Screening films that contain barium for a target density of states near the Fermi level

Which of 13 films that contain barium has a density of states near the Fermi level of 1.36 states/eV per atom (tolerance 0.04 states/eV per atom)? Candidates are evaluated sequentially with PBEsol in GPAW 26.7.0.

From earlier calculations, the candidates have the following mean nearest-neighbour distances:

| candidate | crystal structure | film | mean nearest-neighbour distance (Å) |
|---|---|---|---|
| BaTl2(10-10) | P6_3/mmc | 13.6 Å | 3.27 |
| Ba2SiGe(010) | – | 8 Å, Si at the surface | 2.93 |
| BaMgGe(100) | P4/nmm | 6.9 Å | 2.94 |
| BaGe2(110) | I4_1/amd | 5.0 Å | 2.75 |
| Ba5Mg3Ag2Ge5(100) | – | 12 Å, Ag at the surface | 2.90 |
| BaCu2SbAs(101) | – | 8 Å, Sb at the surface | 2.61 |
| Ba4Sr(100) | I4/m | 5.4 Å | 4.27 |
| BaMg2Ge2(100) | I4/mmm | 6.9 Å | 2.79 |
| BaZn2Sn2(100) | P4/nmm | 4.7 Å | 2.81 |
| Ba3Ca2Si5(001) | – | 10 Å, Ca at the surface | 2.82 |
| BaTaS3(10-10) | P6_3/mmc | 17.6 Å | 2.63 |
| BaGe3(10-11) | P6_3/mmc | 11.5 Å | 2.80 |
| Ba3Sr(110) | Fm-3m | 10.3 Å | 4.13 |

Among films that contain barium, previous calculations indicate that those with a larger mean nearest-neighbour distance mostly have a higher density of states near the Fermi level, which is used to select the next candidate.

Starting with BaCu2SbAs(101), the density of states near the Fermi level is 0.47 states/eV per atom. The value falls short of the target. BaTl2(10-10), whose mean nearest-neighbour distance is larger at 3.27 Å, is calculated next. It gives 0.85 states/eV per atom. From a linear fit to the last two results, the target corresponds to a mean nearest-neighbour distance near 4.16 Å. Ba3Sr(110), at 4.13 Å, is calculated next: 1.34 states/eV per atom. The crystal therefore matches the target of 1.36 states/eV per atom within tolerance, after three runs.